**Finding the strain along [010] under uniaxial stress at which BaTi2PbO6 (Amm2) reaches a given minimum direct gap**

In this exercise we look for the strain along [010] under uniaxial stress at which BaTi2PbO6 (Amm2) has a minimum direct gap of 3.73 eV, within 0.01 eV. The calculations are done with HSE03 in VASP. We start from structures that had already been relaxed with r2SCAN. The setting cannot be varied freely here, because results can be obtained at 0, +0.8, +1.6 and +2.4 % and at no other values.

Our first run is made at 0 %, and it gives 3.53 eV. The first run sat at the very edge of the available settings, and its value came out too low. That leaves only one direction in which to move, so the next run uses +1.6 %. The result is 3.66 eV.

The straight line through the two latest runs meets the target at about +2.46 %. Taking the nearest available setting, +2.4 %, we find 3.73 eV. Since this is close enough to the target of 3.73 eV, no further runs are needed.